# Choosing biaxial strain in the (0001) plane to set the density of Zr2NbO6 (P-3m1)

Using r2SCAN in GPAW 26.7.0, I look for the biaxial strain in the (0001) plane at which Zr2NbO6 (P-3m1) reaches a density of 6.387 g/cm³, within 0.010 g/cm³. The settings I can compute are limited to 0, +1.2, +2.4 and +3.6 %.

Run one, at +3.6 %: 6.245 g/cm³.

So far the result is too low. Because stretching a crystal usually lowers its density, the next run used +2.4 %. It gives 6.299 g/cm³.

A straight line through the last two runs reaches the target at about +0.4 %. The nearest available setting is 0 %, which gives 6.407 g/cm³.

The results at 0 % and +2.4 % bracket the target. I try +1.2 % in between and get 6.355 g/cm³.

I stop here without a hit. The target, 6.387 g/cm³, falls between the results for the adjacent settings 0 % and +1.2 %, and neither result is close enough. I record 0 % as the closest, with 6.407 g/cm³, and a linear estimate of about +0.5 % for the point where 6.387 g/cm³ would be reached.